Finding the pressure at which Y2GaInO6 (P-6m2) has the wanted lattice parameter c

Using PBEsol in the unnamed plane-wave code, we search for the pressure that brings the lattice parameter c of Y2GaInO6 (P-6m2) to 11.70 Å, accepting any result within 0.01 Å. The available settings are 0, 2, 4 and 8 GPa, and any answer must come from this list.

Our first calculation was done at 0 GPa. It gives 11.80 Å. Our current value was too high. Physics helps here: pressure usually shortens the lattice parameters. That fixes the side of the next setting, 2 GPa, and the run there gave 11.75 Å. The last two runs define a straight line that crosses the target at about 4.0 GPa. At 4 GPa, the closest setting we can use, the result is 11.70 Å. This result is inside the tolerance, so the search is complete.